Search for a target density of states near the Fermi level among films that contain vanadium

This section looks for a density of states near the Fermi level of 0.65 states/eV per atom, to within 0.03 states/eV per atom, among 12 films that contain vanadium. The density of states near the Fermi level of each candidate is computed separately with PBEsol in VASP 6.6.1.

The following table gives each candidate with its mean nearest-neighbour distance, taken from earlier calculations.

```json
[
  {"candidate": "TaVC(11-20)", "crystal structure": "P3m1", "film": "4.5 Å", "mean nearest-neighbour distance (Å)": 2.01},
  {"candidate": "NbVSi4(0001)", "crystal structure": "–", "film": "8 Å, Nb at the surface", "mean nearest-neighbour distance (Å)": 2.50},
  {"candidate": "VNi2SiGe2(110)", "crystal structure": "–", "film": "8 Å, V at the surface", "mean nearest-neighbour distance (Å)": 2.34},
  {"candidate": "VPt3(111)", "crystal structure": "Cu3Au type", "film": "6.7 Å", "mean nearest-neighbour distance (Å)": 2.67},
  {"candidate": "VGaSb(0001)", "crystal structure": "P3_112", "film": "9.3 Å", "mean nearest-neighbour distance (Å)": 2.65},
  {"candidate": "VPtSi(110)", "crystal structure": "half-Heusler", "film": "6.1 Å", "mean nearest-neighbour distance (Å)": 2.43},
  {"candidate": "NbVO4(100)", "crystal structure": "P-42_1m", "film": "9.4 Å", "mean nearest-neighbour distance (Å)": 1.90},
  {"candidate": "TaVWSi6(110)", "crystal structure": "I4mm", "film": "6.8 Å", "mean nearest-neighbour distance (Å)": 2.54},
  {"candidate": "VC(11-20)", "crystal structure": "WC type", "film": "8.4 Å", "mean nearest-neighbour distance (Å)": 2.00},
  {"candidate": "ZrV2N3(10-10)", "crystal structure": "P-3m1", "film": "5.2 Å", "mean nearest-neighbour distance (Å)": 1.90},
  {"candidate": "VIr(110)", "crystal structure": "P4/mmm", "film": "9.6 Å", "mean nearest-neighbour distance (Å)": 2.59},
  {"candidate": "VAl3(100)", "crystal structure": "I4/mmm", "film": "7.5 Å", "mean nearest-neighbour distance (Å)": 2.64}
]
```

For films that contain vanadium, earlier results indicate that the density of states near the Fermi level is mostly higher where the mean nearest-neighbour distance is larger. The choice of candidates follows this.

For the first candidate, TaVC(11-20), the density of states near the Fermi level comes out as 0.91 states/eV per atom.

The value is too high, so we turn to ZrV2N3(10-10), whose mean nearest-neighbour distance is smaller at 1.90 Å. Its result is 0.50 states/eV per atom.

The value is too low, so we turn to VC(11-20), whose mean nearest-neighbour distance is larger at 2.00 Å. Its result is 0.63 states/eV per atom.

This result lies within the tolerance, so this crystal is the one looked for.